Tuning the density of Ba2ZrTe4 (I4/mmm) through the biaxial strain in the (001) plane

Calculations with PBEsol in VASP are used to find the biaxial strain in the (001) plane at which Ba2ZrTe4 (I4/mmm) has a density of 5.747 g/cm³, to within 0.009 g/cm³. At settings other than -2.4, -1.6, -0.8 and 0 %, no runs could be done.

The first run, at 0 %, gives 5.561 g/cm³. Up to this point the value was too low. It is known that stretching a crystal usually lowers its density, so the search moved to -0.8 % and obtained 5.624 g/cm³. From a straight line through the last two runs, the target should be reached near -2.36 %. The run at -2.4 %, the nearest available setting, gives 5.747 g/cm³. This meets the target within the tolerance, which ended the search.